Strain along [010] under uniaxial stress required for a given minimum direct gap in Ge4S3O (Pm)

The strain along [010] under uniaxial stress at which Ge4S3O (Pm) attains a minimum direct gap of 1.50 eV, within 0.01 eV, is sought through calculations with rev-vdW-DF2 in Quantum ESPRESSO 7.5. Values exist only at -2.4, -1.6, -0.8 and 0 %, with no intermediate settings.

The first run, at 0 %, gives 1.36 eV.

The next run uses -1.6 % and gives 1.47 eV. It lies on the only remaining side, because the first run, at an extreme setting, was too low.

A linear estimate places the target at about -2.04 %. The run at the nearest setting, -2.4 %, yields 1.50 eV.

The target is reached at -2.4 %, with 1.50 eV, after three runs.